This search concerned the share of Zr replaced by Ti needed for Zr2HfCN2 (I4mm) to reach a volume per atom of 11.05 Å³, within 0.09 Å³. The volume per atom was calculated with PBE, using CP2K 2026.2. Runs could be performed only at 0, 25, 50, 75 and 100 %.

Starting at 100 %, the first result was 10.60 Å³. Since the first run was at the limit of the range and gave too low a value, every remaining candidate lay on one side of it. The following run used 50 % and returned 11.52 Å³. Drawing a straight line through the last two results placed the target near 76 %. The closest setting available was 75 %, and it gave 11.09 Å³. Since this fell within the tolerance, the search stopped after three runs.